For SiC (zinc blende), the pressure required to bring the mean nearest-neighbour distance to 1.8780 Å, within 0.0008 Å, was established by a series of PBEsol calculations with SIESTA. Runs can be performed only at the settings 0, 2, 4 and 6 GPa, and no intermediate values are accessible.

The first calculation, performed at 0 GPa, yielded 1.8950 Å. The value obtained so far was too high. Since pressure usually brings the atoms closer together, the search moved to 2 GPa, which gave 1.8893 Å. The target is reached at about 6.0 GPa according to a straight line through the last two results. At 6 GPa, the closest available setting, 1.8784 Å was found. The deviation from the target of 1.8780 Å is smaller than the tolerance, and the search was stopped at this point.